We want the biaxial strain in the (0001) plane at which ZrTaCN (R3m) has a volume per atom of 12.426 Å³. A deviation of up to 0.030 Å³ is acceptable. The calculations use PBE in VASP. Only the settings 0, +1.5, +3 and +4.5 % are open to us.

At 0 %, the first run yields 11.757 Å³.

So far the value is too low. We know that stretching a crystal usually gives it more volume. The search therefore moves to +3 %. The result is 12.200 Å³.

A linear estimate from the last two runs points to about +4.5 %. The closest setting we can use is +4.5 %. The result there is 12.423 Å³.

This falls within the tolerance. No further runs are needed.